At what strain along [11-20] under uniaxial stress does WMoSe2S2 (P3m1) have a volume per atom of 18.560 Å³, within 0.020 Å³? This is determined by calculation, using PBE+D3(BJ) in GPAW 26.7.0. The settings that can be calculated are -1, 0, +1 and +2 %. Values in between cannot be run.

We began at 0 %, which gives 18.451 Å³.

The result stands too low, and stretching a crystal usually gives it more volume. On that basis +1 % is chosen next and gives 18.570 Å³.

This is within tolerance of the target, so the search ends after two runs.

An interpolation between the results places an exact 18.560 Å³ at about +0.92 %.